## Targeting a prescribed density of TaAlO4 (Pbcn) via the biaxial strain in the (100) plane

We determine the biaxial strain in the (100) plane at which the density of TaAlO4 (Pbcn) reaches 7.48 g/cm³ within 0.01 g/cm³, using PBE calculations in VASP. Calculations are available only at the following settings: -3, -2, -1 and 0 %.

An initial run at 0 % gives 7.31 g/cm³.

The result so far is too low. Given that stretching a crystal usually lowers its density, −1 % is chosen next and yields 7.39 g/cm³.

Taking the last two results as linear gives about −2.1 % for the target. The nearest available setting is −2 %, with 7.48 g/cm³.

This agrees with the target within the tolerance. The search ends after three runs.

All runs described above are listed below in the order performed.

```
strain (%),density (g/cm³)
0,7.31
-1,7.39
-2,7.48
```